## Screening of crystals that contain gallium for a prescribed estimated Vickers hardness

Sought is the crystal among 9 crystals that contain gallium with an estimated Vickers hardness of 14.91 GPa, within 0.40 GPa. The estimated Vickers hardness is calculated one candidate at a time with MACE-MPA-0 in MACE. The formation energy of each candidate is known from earlier calculations and is listed below.

```
candidate      structure  formation energy (eV/atom)
GaIn2As2P           P3m1                      −0.259
AlGa2N3             P3m1                      −0.840
AlGaInN3              Cc                      −0.626
Ga4As3P            P-43m                      −0.369
Ga2In4AsP5            Cm                      −0.288
AlGaInSbAs2           C2                      −0.263
Al2Ga4Sb2AsP3         Cm                      −0.336
Al3Ga2AsN4          Imm2                      −0.783
AlGaInSb3           P3m1                      −0.136
```

Earlier results for crystals that contain gallium show that those with a higher formation energy mostly have a lower estimated Vickers hardness. This is used to guide the choice of candidates.

1. An estimated Vickers hardness of 5.35 GPa is obtained for Al2Ga4Sb2AsP3, the first candidate.
2. Too low. A lower formation energy is chosen next, that of AlGa2N3 (−0.840 eV/atom), which yields 15.18 GPa.

This matches 14.91 GPa within the tolerance, so the search is concluded with this crystal.